At which pressure does the volume per atom of MgGe2SnN4 (Cm) come to 11.5 Å³, within 0.1 Å³? We answer this with PBEsol calculations in VASP 6.6.1. We can run the calculation at 0, 5, 10 and 20 GPa, and at no other setting.

We start at 0 GPa. The result is 13.3 Å³. The value so far is too high. We know that pressure lowers the volume per atom. The next setting is therefore 10 GPa. It gives 12.3 Å³. From the last two runs, a straight line gives about 18.0 GPa. We take 20 GPa, the nearest setting. It returns 11.6 Å³. That lies within the tolerance. The search took three runs.

All runs from the steps above are collected below in the order in which they were made.

| pressure (GPa) | volume per atom (Å³) |
|---|---|
| 0 | 13.3 |
| 10 | 12.3 |
| 20 | 11.6 |